For LiAlO2 (P4_12_12), the thickness of a film with (001) faces is changed until the band gap is 5.9 eV, within 0.1 eV. All runs are done with PBE0@PBE in GPAW. The crystal structures were relaxed beforehand with another method, PBEsol. Only the values 4.7, 7.8, 11 and 14.1 Å can be sampled in the calculations.

The search begins at 14.1 Å, which gives 6.4 eV. Run one used the outermost setting, and the value came out too high. The remaining settings are all on one side. The search moved to 11 Å. This run gave 6.3 eV.

The value moved toward the target but did not reach it. The next run goes further, to 7.8 Å. It gives 6.2 eV. Not far enough yet. Continuing in the same direction, the run at 4.7 Å gives 5.9 eV. The value is within the tolerance. No further runs are needed. The search took four runs.